Calculations with PBEsol in VASP locate the share of Zn replaced by Mg that brings the lattice parameter c of Zn8TeSeS6 (Cm) to 7.053 Å, within 0.010 Å. Results are available solely for 0, 25, 62.5, 87.5 and 100 %.

Run one, at 25 %, gives 6.802 Å. As the value is too low and the trend unknown, a second run at 87.5 % yields 7.057 Å. As this lies within the tolerance, no further runs are needed. The search took two runs. The exact target of 7.053 Å corresponds, by interpolation, to about 86.5 %.